### Looking among crystals that contain tin for one with a given minimum direct gap

Out of 11 crystals that contain tin, which one has a minimum direct gap of 2.5 eV within 0.2 eV? Candidates are calculated one at a time with LAK in VASP to answer this. Before these calculations, all structures had been relaxed with PBEsol.

The mean atomic mass is already known for every candidate and is listed below.

| candidate | structure | mean atomic mass (u) |
|---|---|---|
| HfSi2SnO8 | I-4 | 40.1 |
| HfTiSn2O6 | P4/mmm | 56.0 |
| ZrSnPb2O6 | Cm | 72.0 |
| SrSnB2O6 | R-3 | 32.4 |
| SnS2 | Fd-3m | 60.9 |
| Mg2HfSnO6 | R3 | 44.2 |
| WSnO5 | Pmc2_1 | 54.6 |
| Si5Sn3 | R3m | 62.1 |
| SiSn | Imm2 | 73.4 |
| NaLaSn2O6 | P4/mmm | 49.5 |
| Si2GeSnO8 | C2 | 31.3 |

The choice of candidates is guided by earlier results for crystals that contain tin, in which a higher mean atomic mass has mostly gone together with a smaller minimum direct gap.

For the first candidate, HfSi2SnO8, the calculated minimum direct gap is 4.1 eV.

As the result lies above the target, the search continues with WSnO5, where the mean atomic mass is higher at 54.6 u, and obtains 1.4 eV.

The last two results, joined by a straight line, suggest a mean atomic mass of about 48.7 u. That makes NaLaSn2O6 the next choice, with 49.5 u, and it returns 3.4 eV.

Unfortunately this one ends without a hit. Every result so far, read together with the rule that steered the search, points to a mean atomic mass between 49.5 u and 54.6 u, and none of the candidates we haven't tried yet lies in that range. For the record, NaLaSn2O6 came closest to 2.5 eV with 3.4 eV.